Let's search 11 crystals that contain selenium for one whose density of states near the Fermi level comes to 0.45 states/eV per atom, within 0.02 states/eV per atom, calculating one candidate at a time with rev-vdW-DF2 in VASP. Here is the volume per atom for every candidate, taken from earlier calculations:

\begin{tabular}{lr}
\hline
candidate & volume per atom (Å³) \\
\hline
TiNbTe2Se2 (P3m1) & 24.70 \\
Hf3Te2Se3S (Cm) & 26.24 \\
ReTeSe (P-6m2) & 22.79 \\
SnSe (NiAs type) & 27.68 \\
GaSbTe2Se (R3m) & 28.12 \\
Ga2TeSe2 (R3m) & 23.74 \\
ZrHfWSe6 (P3m1) & 23.18 \\
NbMoSe4 (Cm) & 20.86 \\
Ca2Zr2Te3Se3 (Amm2) & 30.89 \\
Mn2SeI2O (Pmm2) & 24.65 \\
GePbSe3 (R3m) & 24.74 \\
\hline
\end{tabular}

So for crystals that contain selenium, earlier results say the volume per atom and the density of states near the Fermi level mostly move in opposite directions. A larger volume per atom tends to mean a lower density of states near the Fermi level, and we pick on that basis.

1. First up is SnSe, at 0.17 states/eV per atom.
2. This undershoots. The search turns to TiNbTe2Se2, whose volume per atom is smaller at 24.70 Å³. The result is 0.72 states/eV per atom.
3. A linear estimate from the last two results suggests a volume per atom of roughly 26.16 Å³. The nearest remaining candidate is Hf3Te2Se3S, with 26.24 Å³, and it gives 0.16 states/eV per atom.
4. A straight line through the last two results puts the target at a volume per atom of about 25.44 Å³. Of the candidates left, GePbSe3 is nearest, at 24.74 Å³, and gives 0.46 states/eV per atom.

This is the crystal that meets 0.45 states/eV per atom, and we stop.